Sought among 15 crystals of space group Cm: a band gap of 0.892 eV, within 0.100 eV. Candidates are calculated one at a time with r2SCAN in VASP. The structures used had been relaxed with LDA.

Candidates and their known mean atomic mass:

```
candidate    mean atomic mass (u)
Al2Cd3SiO8                     39
GaAlSb2                        85
TaVSb2O10                      45
Si5Ge3Sn4                      69
Al2InN3                        35
Mg2TiSn3O10                    38
Al4Ni8Bi3Sb                    83
NiCuRh2                        82
Ga2Cd3SiO8                     45
SiGe2Sn                        73
MoSiGe                         66
GaIn2P3                        65
In2Cd3GeO8                     55
Zn4CdTe3Se2                    91
Mg2ZnHg3Te6                   123
```

Earlier results for crystals of space group Cm show that a higher mean atomic mass mostly goes with a smaller band gap. This guides the choice of candidates. Starting with TaVSb2O10: band gap 1.446 eV. The value is above the target, so the next candidate has a higher mean atomic mass. This is In2Cd3GeO8 (55 u), which gives 0.837 eV. This crystal is the one looked for, and the search ends here.